Task: find the pressure at which PbTe (rock salt) has an entropy at 298 K of 53.2 J/(K·mol of atoms) (tolerance 0.1 J/(K·mol of atoms)). Method: PBEsol, in VASP. Only the settings 0, 1, 2 and 3 GPa are available for calculation.

First result, at 0 GPa, is 54.2 J/(K·mol of atoms). Since the first run already sat at an end of the range and came out too high, every remaining candidate lies on one side of it. Next: 2 GPa. Result: 52.4 J/(K·mol of atoms). A straight line through the last two runs reaches the target at about 1.1 GPa. The nearest available setting is 1 GPa, which gives 53.2 J/(K·mol of atoms). The target is 53.2 J/(K·mol of atoms), and this result is within the tolerance. Total: three runs.

All runs described above are listed below in the order in which they were made.

```
pressure (GPa),entropy at 298 K (J/(K·mol of atoms))
0,54.2
2,52.4
1,53.2
```